Task: find the biaxial strain in the (10-10) plane that brings the density of SrMg2CO (P3m1) to 3.50 g/cm³. The result may deviate by 0.01 g/cm³. We compute with SevenNet-0 in SevenNet 0.13.0. We can run the calculation at -2.4, -1.6, -0.8 and 0 %, and at no other setting.

A run at 0 % comes first. It returns 3.44 g/cm³. The value so far is too low. We know that stretching a crystal usually lowers its density. The next setting is therefore -0.8 %. It gives 3.47 g/cm³. A linear estimate puts the target at about -1.60 %. The closest setting we can use is -1.6 %. This yields 3.50 g/cm³. This is close enough. The search is complete after three runs.